To find the strain along [110] under uniaxial stress at which TiGa3 (I4/mmm) attains a Fermi velocity of 5.54 ×10⁵ m/s, within 0.02 ×10⁵ m/s, we performed a series of PBE calculations with VASP 6.6.1. Since runs are possible only at -3, -2, -1 and 0 %, the answer is restricted to these values.

At −2 %, the initial run gives 5.67 ×10⁵ m/s. The result lies above the target. Because one run alone does not indicate the direction of change, we carried out a second calculation at −3 %, which yields 5.81 ×10⁵ m/s. Drawing a straight line through the last two points suggests that the target is reached at roughly −1.1 %. At the nearest available setting, −1 %, the calculation yields 5.53 ×10⁵ m/s. This is close enough to the target of 5.54 ×10⁵ m/s to fall within the tolerance, which ended the search.

A complete record of the runs discussed above is given in the table that follows, in the order of their execution.

| strain (%) | mean Fermi velocity (×10⁵ m/s) |
|---|---|
| −2 | 5.67 |
| −3 | 5.81 |
| −1 | 5.53 |